# Search among crystals of space group Pa-3 for a target volume per atom

For 9 crystals of space group Pa-3, the question is which one has a volume per atom of 7.123 Å³ within 0.700 Å³. Runs use rSCAN with VASP 6.6.1, one crystal at a time. Each candidate with its known mean atomic mass:

```
candidate,mean atomic mass (u)
SiN2,18.7
SnTe2,124.6
HfTe2,144.6
SiP2,30.0
SiSb2,90.5
PdP2,56.1
CdS2,58.8
NiP2,40.2
PtP2,85.7
```

The candidates are crystals of space group Pa-3. Earlier results for crystals of space group Pa-3 indicate that a higher mean atomic mass mostly comes with a larger volume per atom, and this guides which candidate is tried.

The first candidate is SiSb2, with a volume per atom of 25.059 Å³. The result exceeds the target. Next is SiN2, whose mean atomic mass is lower at 18.7 u, and it gives 7.264 Å³. This matches the target of 7.123 Å³ within the tolerance, so the crystal is the one looked for.